Screening films with (10-10) faces for a target ionisation energy

The task was to identify which of 11 films with (10-10) faces has an ionisation energy of 4.58 eV within 0.04 eV. The ionisation energy was computed successively for individual candidates with WC in SIESTA 5.4.2. For each candidate, the mean nearest-neighbour distance is already available from earlier calculations and is given in the table below.

```
candidate,crystal structure,film,mean nearest-neighbour distance (Å)
Zn3CdO4(10-10),–,"11 Å, Cd at the surface",1.984
MgZn3O4(10-10),–,"11 Å, Mg at the surface",1.942
Cd3Se2S(10-10),–,"11 Å, S at the surface",2.542
ZnS(10-10),wurtzite,9.8 Å,2.287
ZnSnF6(10-10),R-3,7.6 Å,1.956
HgS(10-10),wurtzite,3.6 Å,2.479
CdSn2Te3(10-10),P-3m1,7.8 Å,2.919
CdS(10-10),P6_3mc,10.9 Å,2.475
ZnO(10-10),–,"11 Å, Zn at the surface",1.932
CdSe(10-10),–,"11 Å, Se at the surface",2.601
Cd3TeSe2(10-10),–,"11 Å, Te at the surface",2.654
```

The choice of candidates was guided by earlier results for films with (10-10) faces, in which a larger mean nearest-neighbour distance mostly goes with a lower ionisation energy.

For ZnSnF6(10-10), the first candidate, the calculation yields 7.97 eV. Since the result is too high, CdSn2Te3(10-10), whose mean nearest-neighbour distance is larger at 2.919 Å, was calculated next, giving 4.56 eV. With the tolerance met, this crystal is identified as the one sought.